Which biaxial strain in the (0001) plane brings the mean nearest-neighbour distance of Al2AsP (R3m) to 2.3980 Å, within 0.0010 Å, can be answered with PBE calculations in VASP 6.6.1, and that is what was done here. We can run the calculation at -3, -2, -1 and 0 % and at no other setting.

The search begins at 0 %, which gives 2.4144 Å.

At this point the result is too high. We know that stretching a crystal usually moves its atoms apart, so the search moves to −2 %, and that run gives 2.3981 Å. That falls within the tolerance, so no further runs are needed.